# Finding the biaxial strain in the (0001) plane that gives ZrHfC2 (R-3m) a chosen volume per atom

The aim is to find the biaxial strain in the (0001) plane at which ZrHfC2 (R-3m) has a volume per atom of 11.89 Å³, within 0.03 Å³. The runs were made with LDA in Quantum ESPRESSO. Calculations can be run only at the settings -2, -1, 0, +1 and +2 %, so the answer has to be taken from among these values.

A first run is made at 0 %. It gives 12.24 Å³.

It is known that stretching a crystal usually gives it more volume. As the value obtained so far is too high, the search moves to -2 %, and the result there is 11.90 Å³. This is within the tolerance of the target, so the search ends after two runs.